# A chosen volume per atom for ZrTi2Pb3O9 (Pmm2), reached by varying the biaxial strain in the (010) plane

We look for the biaxial strain in the (010) plane that brings the volume per atom of ZrTi2Pb3O9 (Pmm2) to 13.03 Å³ (tolerance 0.04 Å³), calculating with PBEsol in VASP 6.6.1. The available settings are -4.5, -3, -1.5 and 0 %, and no others.

The search begins at 0 %, with a result of 13.30 Å³. We are too high at the moment. Since stretching a crystal usually gives it more volume, −1.5 % is the sensible next step. It comes out at 13.05 Å³. Good enough. The search is finished.